A search was made among 8 crystals of four elements for a formation energy of -2.6936 eV/atom, within 0.1000 eV/atom, with each candidate calculated in turn using r2SCAN in the unnamed plane-wave code.

Values of the mean nearest-neighbour distance for each candidate were available from earlier calculations and are listed in the following table.

```json
[
  {"candidate": "Mg2Cd2TeS3 (P3m1)", "mean nearest-neighbour distance (Å)": 2.54},
  {"candidate": "NiCuPd2Sn4 (C2/m)", "mean nearest-neighbour distance (Å)": 2.61},
  {"candidate": "Li2La2Si3O10 (I4/mmm)", "mean nearest-neighbour distance (Å)": 1.83},
  {"candidate": "HfTi2Pb3O9 (Cmmm)", "mean nearest-neighbour distance (Å)": 2.09},
  {"candidate": "NbIn2SbO8 (Cm)", "mean nearest-neighbour distance (Å)": 1.95},
  {"candidate": "Li2HgPbTe4 (I-42m)", "mean nearest-neighbour distance (Å)": 2.77},
  {"candidate": "La2NiSiSe6 (P4/mmm)", "mean nearest-neighbour distance (Å)": 2.59},
  {"candidate": "Sc2AlInO6 (R3)", "mean nearest-neighbour distance (Å)": 1.98}
]
```

Earlier work on crystals of four elements had shown a general tendency for a larger mean nearest-neighbour distance to accompany a higher formation energy, and the search followed this tendency. The first candidate was Li2HgPbTe4, whose formation energy came out as -0.5179 eV/atom. Being too high, the result led to the choice of HfTi2Pb3O9, a crystal with a smaller mean nearest-neighbour distance of 2.09 Å, which yielded -2.5855 eV/atom. A straight line through the last two results put the target at a mean nearest-neighbour distance of about 2.05 Å. Of the candidates left, Sc2AlInO6 came nearest, at 1.98 Å, and it gave -3.1498 eV/atom. The search, which comprised three runs in total, did not produce the wanted crystal. Its guiding rule and the results obtained up to that point required a mean nearest-neighbour distance from 1.98 Å to 2.09 Å, and no remaining candidate met this condition. The nearest result, -2.5855 eV/atom, belonged to HfTi2Pb3O9.